MgF2 (rutile): adjusting pressure to reach a set minimum direct gap

Runs with G0W0@PBE in VASP search for the pressure that brings the minimum direct gap of MgF2 (rutile) to 11.510 eV, within 0.030 eV. These calculations used structures already relaxed with r2SCAN. At 0, 2.5, 5, 7.5 and 10 GPa a run is possible, and at no other setting.

At 5 GPa, the first result is 11.781 eV.

The value exceeds the target. To find the direction, a second run is made at 10 GPa. Result: 12.066 eV.

By a linear estimate, the target lies near 0.2 GPa. The next run uses the nearest setting, 0 GPa, and returns 11.502 eV.

That is within the tolerance of the target, so the search ends.

Below, each run from the text above appears in sequence.

| pressure (GPa) | minimum direct gap (eV) |
|---|---|
| 5 | 11.781 |
| 10 | 12.066 |
| 0 | 11.502 |